Among 9 crystals that contain tellurium, we searched for one with an effective hole mass of 0.493 mₑ, within 0.030 mₑ, calculating one candidate at a time with VASP at the rSCAN level.

For each candidate, the table below gives the band gap obtained in earlier calculations.

| candidate | structure | band gap (eV) |
|---|---|---|
| LaBiTe2F2 | P3m1 | 1.2 |
| MgCd2Te2S | I-4m2 | 1.6 |
| CdTe | wurtzite | 1.1 |
| LiAlTe2 | I-42d | 2.7 |
| LiInTe2 | I-42d | 1.9 |
| CdTe2 | Pa-3 | 0.7 |
| SrSn3Te4 | Pm-3m | 0.4 |
| BeCd2Te2S | I-4m2 | 1.3 |
| Cs2Na2TeS | P4mm | 2.6 |

The choice among the candidates is guided by earlier results for crystals that contain tellurium, in which a larger band gap mostly came with a larger effective hole mass.

We began with SrSn3Te4, whose effective hole mass comes out as 0.051 mₑ. With the result below the target, we turned to BeCd2Te2S, whose band gap of 1.3 eV is larger, and found 0.293 mₑ. On a linear estimate, the target should be met at a band gap near 2.0 eV. LiInTe2, with a band gap of 1.9 eV, is the nearest of the remaining crystals and gives 0.411 mₑ. Since the result falls short of the target, we moved to a larger band gap and calculated Cs2Na2TeS (2.6 eV), obtaining 1.149 mₑ. The search therefore concludes without finding a suitable crystal. According to the guiding rule and the values obtained so far, the band gap of the wanted crystal should lie between 1.9 eV and 2.6 eV, but every untried candidate lies outside this window. The nearest value, 0.411 mₑ, was found for LiInTe2.